## Target band gap in crystals of space group R-3 that contain oxygen

The question is which of 15 crystals of space group R-3 that contain oxygen reaches a band gap of 2.914 eV, with a tolerance of 0.100 eV. Candidates are calculated individually with HSE06@PBE in GPAW. All structures had previously been relaxed with PBE.

The candidates and their known mean atomic mass are as follows.

| candidate | mean atomic mass (u) |
|---|---|
| CdHgC2O6 | 43.3 |
| HfSn3O8 | 55.2 |
| Tl6WO6 | 115.9 |
| TaPb2BiO6 | 90.0 |
| LiSbO3 | 35.3 |
| MoTe3O12 | 41.9 |
| ZnSiO3 | 28.3 |
| TaNbH2O6 | 37.2 |
| KSbO3 | 41.8 |
| LaMg2TaO6 | 46.4 |
| Na2TaAsO6 | 39.8 |
| HfMoH2O6 | 37.2 |
| HfWH2O6 | 46.0 |
| ZrHgB2O6 | 40.9 |
| NaSbO3 | 38.5 |

The candidates are crystals of space group R-3 that contain oxygen. For such crystals of space group R-3 that contain oxygen, earlier results link a higher mean atomic mass with a smaller band gap in most cases. The choice relies on this link.

The search starts with TaNbH2O6, which gives 3.943 eV. The value exceeds the target, so the search moves to a higher mean atomic mass. LaMg2TaO6, at 46.4 u, gives 6.117 eV. Against the trend, LaMg2TaO6 moves the result away from the target. The search continues, with mean atomic mass treated as a guide rather than a rule. Since the value is above the target, a crystal with a higher mean atomic mass is chosen next. This is Tl6WO6 (115.9 u), which gives 2.507 eV. Below target. Next is TaPb2BiO6, chosen for its lower mean atomic mass (90.0 u), with the result 2.941 eV. This crystal meets the target, which ends the search.